A survey of films that contain silicon for a prescribed ionisation energy

To find a crystal with an ionisation energy of 4.9 eV, within 0.1 eV, among 13 films that contain silicon, the candidates are calculated successively with LDA in Quantum ESPRESSO. The geometries were not optimised in this step, having previously been relaxed with PBE.

For each candidate, the band gap has been determined in earlier calculations. These values are collected below.

| candidate | crystal structure | film | band gap (eV) |
|---|---|---|---|
| Sc2Si2O7(110) | C2/m | 10.3 Å | 3.97 |
| Ga2SiGeO7(010) | Cm | 12.2 Å | 1.85 |
| CdSiN2(11-20) | R3m | 9.5 Å | 0.35 |
| Si4SeO7(010) | – | 9 Å, Se at the surface | 0.58 |
| SiC(110) | zinc blende | 9.3 Å, H-capped | 1.97 |
| SiGe(0001) | R-3m | 6.5 Å, H-capped | 1.22 |
| SiO2(110) | I-4 | 6.3 Å | 3.33 |
| Si4Ge(001) | C2/m | 8.3 Å, H-capped | 1.41 |
| Si2CN4(100) | Aea2 | 13.8 Å | 3.65 |
| ZrSiC2(11-20) | R3m | 9.9 Å | 0.72 |
| Si4SO7(010) | – | 9 Å, S at the surface | 0.91 |
| Si2GeC(11-20) | P3m1 | 7.1 Å | 0.31 |
| SiGeO4(010) | P2_1/c | 8.7 Å | 2.72 |

For films that contain silicon, earlier results suggest that a larger band gap usually accompanies a higher ionisation energy, and the candidates are chosen with this in mind. The first calculation, for Si4SeO7(010), gives an ionisation energy of 5.9 eV. Being too high, this value points to a crystal with a smaller band gap. Si2GeC(11-20), with 0.31 eV, is calculated next and gives 4.9 eV. Accordingly, this is the crystal that was looked for, and no further candidates need be examined.